### Finding the biaxial strain in its plane at which Sb2TeSe2 (single layer) reaches a given band gap

Consider Sb2TeSe2 (single layer). Calculations with PBE in CP2K are used to find the biaxial strain in its plane at which its band gap equals 0.88 eV, to within 0.02 eV. Runs are available only at -3, -1.5, 0, +1.5 and +3 %, and no intermediate settings may be used.

At 0 %, the starting point, the result is 0.75 eV.

That lies too low, but with only one result we cannot yet tell which way to move. A second run at +3 % gives 0.53 eV.

A linear estimate from the last two points puts the target at roughly −1.8 %, so the next run is at −1.5 %, the nearest setting we can use. It yields 0.88 eV.

Since this is close enough to the target of 0.88 eV, no further runs are needed.